The task is to find which of 11 crystals that contain tin has a minimum direct gap of 2.955 eV, within 0.100 eV. We calculate the minimum direct gap one candidate at a time with PBEsol in VASP 6.6.1.

For each candidate, the formation energy is known from earlier calculations and appears in the following table.

| candidate | formation energy (eV/atom) |
|---|---|
| Ca2ZrSnS6 (P2_1/c) | -1.42 |
| GeSnO4 (R-3m) | -1.41 |
| Si2GeSnO8 (P1) | -2.20 |
| ZnSnBr6 (R-3) | -0.78 |
| RbSn2P3O12 (R-3) | -2.19 |
| Mg4TiSnO8 (F-43m) | -2.67 |
| ZrSnC2 (P-4m2) | 0.37 |
| ScTaSn2O6 (Pmm2) | -2.40 |
| Mg4HfSi2SnN8 (P1) | -1.12 |
| Ba3SrSn2O8 (Amm2) | -2.49 |
| CaTiSnPbO6 (F-43m) | -2.32 |

The choice draws on earlier results for crystals that contain tin: where the formation energy is higher, the minimum direct gap is mostly smaller.

Starting with Ba3SrSn2O8, we obtain 2.790 eV.

Too low. The next choice is Mg4TiSnO8, with a lower formation energy of -2.67 eV/atom, and it returns 2.958 eV.

Mg4TiSnO8 meets the target with 2.958 eV, after two runs.